# Screening crystals that contain selenium by isotopically pure lattice thermal conductivity at 300 K

We calculate the isotopically pure lattice thermal conductivity at 300 K of 10 crystals that contain selenium one by one with PET-MAD-S 1.6 in UPET until one reaches 1.80 W/(m K) within 0.40 W/(m K). We start from the known mean atomic mass of the candidates, listed below.

```
candidate           mean atomic mass (u)
GaCuSe2 (I-42d)                     72.8
Mg3Zn3Se2S4 (P3m1)                  46.3
Cd4SeS3 (Pmm2)                      78.1
Zn4SeS3 (P-43m)                     54.6
NaInSe2 (R-3m)                      73.9
ZnCd2SeS2 (I-4m2)                   72.2
MgAl2Se4 (spinel)                   56.3
MgSe (rock salt)                    51.6
Mg4Te3Se (P-4m2)                    69.9
MgPbSe2 (R-3m)                      97.4
```

Earlier results for crystals that contain selenium show that those with a higher mean atomic mass mostly have a lower isotopically pure lattice thermal conductivity at 300 K. This guides the choice of candidates. We calculate Mg3Zn3Se2S4 first and obtain 13.01 W/(m K). We continue with NaInSe2, whose mean atomic mass is higher at 73.9 u, because the last result is too high. This yields 2.00 W/(m K). This crystal is the one the search looks for, so it ends here.